Tuning the volume per atom of AlAs (zinc blende) by varying the strain along [111] under uniaxial stress

At which strain along [111] under uniaxial stress does the volume per atom of AlAs (zinc blende) reach 21.87 Å³, within 0.01 Å³? Answered by GFN1-xTB calculations in tblite. Runs are possible only at 0, +0.75, +1.5 and +2.25 %.

First run at 0 %: 21.71 Å³.

Stretching a crystal usually gives it more volume. With the value too low, this points to +1.5 %, which gives 21.87 Å³. That meets the target of 21.87 Å³ within tolerance after two runs. Search complete.